Which of 15 crystals of three elements has an effective electron mass of 0.122 mₑ, within 0.030 mₑ? I calculated the effective electron mass with PBE in Quantum ESPRESSO, one candidate at a time. Before these calculations, I had relaxed the crystal structures with PBEsol. The table below lists the minimum direct gap for every candidate, taken from earlier calculations.

```
candidate         structure  minimum direct gap (eV)
Si3Ge3N8               R-3m                    2.817
Sr3PCl3               Pm-3m                    1.581
Y5InN6                 C2/m                    1.140
Rb5Br2Cl3              Immm                    4.570
SrTiO3     cubic perovskite                    2.246
Ca2GeO4              P6_3mc                    3.025
In2Si2O7               C2/m                    2.965
RbCdF3     cubic perovskite                    4.742
Ga2InP3               I-4m2                    1.224
HfTiO4                 C2/m                    3.050
Al6P5N                 P31m                    1.625
NaLiS2                 P3m1                    1.212
CdPb3Se4               R-3m                    0.417
LaScO3                 Pnma                    4.033
TaAl3O7              C222_1                    3.059
```

To pick the next candidate, I leaned on a pattern seen in earlier results for crystals of three elements: where the minimum direct gap is larger, the effective electron mass is mostly larger as well. The search opens with In2Si2O7, whose effective electron mass turns out to be 0.362 mₑ. Since the value is too high, I chose Al6P5N, with a minimum direct gap of 1.625 eV, which is smaller. The result is 0.383 mₑ. That step with Al6P5N took me further from the target, which shows that the minimum direct gap is not everything. The search goes on. Since the value is too high, I chose CdPb3Se4, with a minimum direct gap of 0.417 eV, which is smaller. The result is 0.133 mₑ. So this is the crystal the search was meant to find.